We determine at what pressure the band gap of ZnTe (zinc blende) comes to 1.87 eV within a tolerance of 0.02 eV. The calculations are carried out with G0W0@PBE in ABINIT. All calculations start from crystal structures that had been relaxed beforehand with PBE. Within the present set of calculations, the setting can take only the values 0, 1, 2 and 4 GPa, and values in between are not accessible.

Starting at 0 GPa, we obtain 1.75 eV. The extreme setting used in the first run produced a value that was too low, which leaves only one side of the range open. The run with 2 GPa follows and gives 1.98 eV.

A straight line through the last two runs reaches the target at about 1.0 GPa. The nearest available setting is 1 GPa, and there the calculation gives 1.87 eV. With this value inside the tolerance, the search is complete after three runs.

Below, the runs are listed one by one in the order in which they were made.

```json
[
  {"pressure (GPa)": 0, "band gap (eV)": 1.75},
  {"pressure (GPa)": 2, "band gap (eV)": 1.98},
  {"pressure (GPa)": 1, "band gap (eV)": 1.87}
]
```